# A target minimum direct gap among crystals of space group I-42d

We have 8 crystals of space group I-42d. We want one with a minimum direct gap of 2.097 eV, give or take 0.080 eV. Each candidate is calculated in turn with B1WC in VASP 6.6.1. Before these calculations, all structures had been relaxed with HSE06.

The table gives the known mean atomic mass of each candidate:

```
candidate  mean atomic mass (u)
LiGaS2                       35
MgSiP2                       29
GaAuS2                       83
AlAgS2                       50
AgGaS2                       60
GaCuTe2                      97
GaCuS2                       49
InAgSe2                      95
```

The trend holds within crystals of space group I-42d. Earlier results link a higher mean atomic mass to a smaller minimum direct gap in most cases. So the mean atomic mass guides the choice. We start with GaAuS2. The result is 0.926 eV. The last result is too low. So the next candidate has a lower mean atomic mass: AlAgS2, at 50 u. It gives 3.033 eV. The linear estimate from the last two results is a mean atomic mass of about 65 u. Among the remaining candidates, AgGaS2 is nearest, with 60 u. The result is 2.101 eV. That crystal meets the target of 2.097 eV. The search ends after three runs.